The aim is the pressure that brings the lattice parameter c of Hf3Si3N8 (Imm2) to 8.5751 Å, within 0.0100 Å. Calculations with PET-OMAD-S+D3(BJ) in UPET answer this. Calculations are available only at 0, 4, 8 and 16 GPa.

At 4 GPa, the first run yields 8.6457 Å. 16 GPa is chosen next because the value is too high and pressure usually shortens the lattice parameters. It gives 8.4368 Å. From a straight line through the last two results, the target lies at about 8.1 GPa. We run at 8 GPa, the nearest setting available, and obtain 8.5814 Å. The result matches the target of 8.5751 Å within tolerance, and no further runs are needed.